For Al2CoRu (Heusler), the aim is to find the pressure at which the Fermi velocity comes to 4.79 ×10⁵ m/s, within 0.02 ×10⁵ m/s, using AM05 calculations in Elk. The crystal structures had been relaxed beforehand with PBEsol. Within this work, runs are possible at 0, 5, 10, 15 and 20 GPa and at no other settings.

With 0 GPa as the first setting, the result is 4.58 ×10⁵ m/s.

Because the opening run already used the outermost setting and came out too low, the search could move in one direction only. The next run used 10 GPa, with the result 4.79 ×10⁵ m/s.

Here the tolerance is met, and the search stops after two runs in total.